The pressure is sought at which TaPb2BiO6 (P4/mmm) has a lattice parameter a of 4.172 Å (tolerance 0.005 Å). Runs are done with PBE in GPAW 26.7.0. The available settings are limited to 0, 3, 6 and 9 GPa, and no runs are possible in between.

At 0 GPa, the first calculation yields 4.270 Å. Status: the value is too high. It is known that pressure usually shortens the lattice parameters. Setting 3 GPa lies on the side this indicates, and its result is 4.233 Å. Fitting a straight line to the last two results puts the target near 7.9 GPa. A run at 9 GPa, the nearest available setting, yields 4.170 Å. That meets the target of 4.172 Å within the set tolerance, so no further runs are needed.